We searched 8 crystals of three elements for an effective electron mass of 0.510 mₑ (within 0.030 mₑ). The effective electron mass of each candidate was computed in turn with WC in SIESTA. The crystal structures had been relaxed with HSE06 before these calculations. Earlier calculations give the band gap for every candidate, as summarised in the following table.

| candidate | band gap (eV) |
|---|---|
| ZnSnO3 (R3c) | 1.36 |
| VTlF8 (Amm2) | 1.61 |
| NaTaO3 (R3c) | 2.72 |
| LiTaO3 (R3c) | 3.73 |
| BaTiO3 (Amm2) | 2.32 |
| Ba3Lu2O6 (I4/mmm) | 2.40 |
| GaAgO2 (R-3m) | 0.63 |
| CdSiP2 (I-42d) | 1.28 |

Earlier results for crystals of three elements show that those with a larger band gap mostly have a larger effective electron mass, and we use this to guide the choice among them.

First in line is CdSiP2. Its effective electron mass is 0.337 mₑ. This is too low, so we turn to a crystal with a larger band gap: VTlF8, whose band gap is 1.61 eV. It gives 0.485 mₑ. This is within the tolerance of the target value, so this crystal is the one we were looking for, found after two runs.